**Matching a target minimum direct gap within sheets that contain selenium**

This entry searches 12 sheets that contain selenium for one whose minimum direct gap is 1.09 eV to within 0.05 eV. Candidates are calculated one after another with LDA, using GPAW 26.7.0.

Earlier calculations have already provided the mean nearest-neighbour distance of every candidate, summarised in the table that follows.

| candidate | form | mean nearest-neighbour distance (Å) |
|---|---|---|
| PtSe2 | single layer | 2.48 |
| ScGe2SbSe5 | single layer | 2.70 |
| GaTlSeS | single layer | 2.49 |
| HfSeS | parallel, Se over Hf | 2.55 |
| GaSnBiSe4 | single layer | 2.75 |
| WSe2 | turned 180°, Se over Se | 2.51 |
| Hf3Se5S | single layer | 2.59 |
| In4TeSeS2 | single layer | 2.55 |
| Bi2TeSe2 | 2 layers | 2.91 |
| HfTeSe | single layer | 2.70 |
| InSe | 2 layers | 2.61 |
| AlSe | single layer | 2.43 |

The choice is guided by earlier results for sheets that contain selenium, in which the minimum direct gap mostly falls as the mean nearest-neighbour distance rises.

Starting with GaTlSeS, the calculation gives 0.47 eV.

Since the result lies below the target, the next candidate should have a smaller mean nearest-neighbour distance. The crystal AlSe, with 2.43 Å, gives 2.59 eV.

The last two results, taken on a straight line, point to a mean nearest-neighbour distance of about 2.47 Å, so PtSe2 is chosen, whose mean nearest-neighbour distance of 2.48 Å is closest among those left. It gives 1.55 eV.

The search ends here without a match. Taken together, the results so far and the rule that guided the search place the mean nearest-neighbour distance of the wanted crystal between 2.48 Å and 2.49 Å, yet none of the untried candidates falls in that range. The closest value found was that of PtSe2, at 1.55 eV.